Search over pressure for Ge2As2Te5 (P-3m1). Goal: density 6.924 g/cm³ ± 0.030 g/cm³. Each run uses rev-vdW-DF2 in Quantum ESPRESSO 7.5. The available settings are limited to 0, 1.5, 3 and 6 GPa.

At 3 GPa the result is 6.600 g/cm³. The value is too low. Since pressure raises the density, the next setting is 6 GPa, which gives 6.906 g/cm³. The target was 6.924 g/cm³. This result is within tolerance, and the search stops here.